The aim is to find, among 10 films that contain indium, one whose band gap is 1.02 eV to within 0.07 eV. Each candidate is calculated in turn with r2SCAN, using VASP. The table below lists the mean nearest-neighbour distance for each candidate, taken from earlier calculations.

```
candidate          crystal structure    film  mean nearest-neighbour distance (Å)
AlIn2AsP2(010)                    Cm   8.2 Å                                2.425
InAlN2(11-20)                   P3m1   8.3 Å                                1.943
AlGa2In2P5(11-20)                R3m   6.0 Å                                2.391
LiIn(110)                  CsCl type   4.7 Å                                2.978
InSb(110)                zinc blende   7.0 Å                                2.836
Ga3In2As4P(11-20)                R3m   4.1 Å                                2.411
AlGaInAs3(010)                  Imm2   8.2 Å                                2.474
Sc3AlInN5(010)                  Imm2   9.0 Å                                2.163
La2InNi2(100)                 P4/mbm  11.3 Å                                2.692
Al2InSb3(010)                   Imm2  20.0 Å                                2.692
```

For films that contain indium, earlier calculations suggest that the mean nearest-neighbour distance and the band gap tend to move in opposite directions: a larger mean nearest-neighbour distance mostly means a smaller band gap. That guides which candidate to try. First up is La2InNi2(100), with a band gap of 0.00 eV. That is too low, so a crystal with a smaller mean nearest-neighbour distance is next: Sc3AlInN5(010), whose mean nearest-neighbour distance is 2.163 Å. It gives 1.34 eV. From a straight line through the last two results, the target lies at a mean nearest-neighbour distance of about 2.289 Å. The best match left is AlGa2In2P5(11-20), with 2.391 Å, and it gives 0.86 eV. The search stops here without a match. Going by the results so far and the rule that guided the search, the crystal we are after should have a mean nearest-neighbour distance between 2.163 Å and 2.391 Å, but none of the candidates not yet tried falls in that range. The closest result came from AlGa2In2P5(11-20), at 0.86 eV. This took three runs in total.